# The biaxial strain in the (0001) plane at which MgSiO3 (R3c) reaches a chosen mean nearest-neighbour distance

At which biaxial strain in the (0001) plane does MgSiO3 (R3c) have a mean nearest-neighbour distance of 1.8076 Å, within 0.0020 Å? To find out, we run PBE calculations in VASP at several settings. Calculations are available only at -2.4, -1.2, 0, +1.2 and +2.4 %, so the answer has to be chosen from among these settings.

The search opens with a run at −2.4 %, which gives 1.7973 Å. The result up to now is too low. It is known that stretching a crystal usually moves its atoms apart, so the setting should be changed in that sense, and we therefore try 0 %, obtaining 1.8199 Å.

The linear estimate from the last two runs is about −1.3 %, so the next run is at the nearest available setting, −1.2 %. It gives 1.8084 Å. This meets the target of 1.8076 Å within the tolerance, which ends the search.